The pressure is sought at which the mean nearest-neighbour distance of K2CuPbCl6 (Fm-3m) reaches 2.709 Å, within 0.002 Å. This is answered by calculations with MACE-MPA-0 in MACE 0.3.16. Available settings: 0, 0.5, 1 and 1.5 GPa. No other settings can be run.

The search is started at 0 GPa. The result is 2.739 Å. The present value is too high. The side to search is set by a known relation: pressure usually brings the atoms closer together. Accordingly 0.5 GPa is used. It yields 2.724 Å. From a linear estimate, the target is expected near 1.00 GPa. So 1 GPa is used, as the closest setting. The result is 2.709 Å. The tolerance is met, so no further runs are needed.